The search covers 12 crystals that contain barium, of which one with an effective hole mass of 0.408 mₑ, to within 0.030 mₑ, is required. Each candidate is calculated individually with r2SCAN in GPAW 26.7.0. The candidates, together with their minimum direct gaps from earlier calculations, are listed below.

| candidate | minimum direct gap (eV) |
|---|---|
| Ba3MgNb2O9 (P-3m1) | 3.47 |
| BaS (rock salt) | 2.66 |
| BaCu2Se2 (I4/mmm) | 0.64 |
| BaCd2AsP (P4mm) | 0.78 |
| BaO (rock salt) | 2.38 |
| Ba2ZrHfO6 (Fm-3m) | 3.90 |
| BaSe (rock salt) | 2.56 |
| Ba2ScTaO6 (Pmm2) | 1.95 |
| Ba2HfTiO6 (Fm-3m) | 2.85 |
| Ba2BiSbO6 (Fm-3m) | 3.37 |
| BaTiO3 (cubic perovskite) | 2.28 |
| BaTe (rock salt) | 2.34 |

Earlier results for crystals that contain barium show that those with a larger minimum direct gap mostly have a larger effective hole mass, and this guides the choice of candidates.

The first calculation, for BaCu2Se2, gives an effective hole mass of 0.369 mₑ. The result lies below the target. A candidate with a larger minimum direct gap is therefore selected, namely BaCd2AsP, at 0.78 eV, and its calculation yields 0.385 mₑ. The result matches the target of 0.408 mₑ, so this crystal is the one sought.